At which strain along [111] under uniaxial stress does the volume per atom of Cu (fcc) reach 11.99 Å³, within 0.01 Å³? We answer this with EAM calculations in LAMMPS. We pick the answer from 0, +1, +2 and +3 %, because those are the only settings we can run.

At 0 %, the first calculation yields 11.81 Å³. With the value too low, we turn to +2 %, because stretching a crystal usually gives it more volume. This run gives 11.93 Å³.

The linear estimate from the last two runs points to about +3.0 %, so we run the nearest setting, +3 %, and get 11.99 Å³. That is close enough to the target of 11.99 Å³, and the search ends.